This search runs through 11 crystals that contain copper to find a mean nearest-neighbour distance of 2.628 Å, allowing 0.030 Å. Calculations with MACE-MPA-0 in MACE 0.3.16 are done for one crystal at a time.

The candidates and their known mean atomic masses are listed here.

| candidate | mean atomic mass (u) |
|---|---|
| Mg5CuO6 (P2/m) | 23.42 |
| NiCuSn2 (P-3m1) | 89.91 |
| Cu2Au3Pd2Si3 (P2/m) | 101.51 |
| KCu2AuO2 (Imm2) | 65.86 |
| ZnCu2SnO4 (P-3m1) | 46.90 |
| SrLaCuO4 (I4mm) | 50.58 |
| Cu5Sn (R32) | 72.74 |
| SrCuGe3 (Fmm2) | 73.81 |
| GaCuO2 (R3m) | 41.32 |
| Ni2CuO3 (I4/mmm) | 38.15 |
| Al2Ni2Cu3Ag3 (Pm) | 68.56 |

The choice is guided by earlier results for crystals that contain copper. In these, a higher mean atomic mass mostly accompanies a larger mean nearest-neighbour distance. The calculation for SrCuGe3, the first candidate, yields 2.668 Å. A value above the target calls for a lower mean atomic mass. The choice is Cu5Sn, whose mean atomic mass is 72.74 u, and its result is 2.636 Å. This crystal is the one sought, and the search ends.